The thickness of a film with (001) faces at which Al2Co (I4/mmm) attains a mean nearest-neighbour distance of 2.5072 Å, within 0.0002 Å, is sought through calculations with PET-OMat-S in UPET 0.3.1. Results are available solely for 4.1, 8.3, 12.4 and 16.6 Å.

Run one, at 16.6 Å, gives 2.5059 Å.

The next run uses 8.3 Å and gives 2.5072 Å. It lies on the only remaining side, because the first run, at an extreme setting, was too low. This meets the target within the tolerance and concludes the search.